The aim here is to find the share of Mg replaced by Li at which BaCaMg2Zn2 (Amm2) has a formation energy of -0.102 eV/atom, to within 0.001 eV/atom. The runs were done with PBE in VASP 6.6.1. Bear in mind that we can only look at 0, 25, 50, 75 and 100 %, since those are the settings for which runs can be done here.

Starting from 0 %, the first result is -0.128 eV/atom. The first run sat at one end of the available settings and its value came out too low. That leaves only the settings on one side, so the next run uses 25 %, which gives -0.121 eV/atom. A straight-line estimate through the last two runs lands at about 93 %. Since 100 % is the nearest available setting, that was run next, giving -0.102 eV/atom. The search is finished: the result lies within the tolerance, reached in three runs.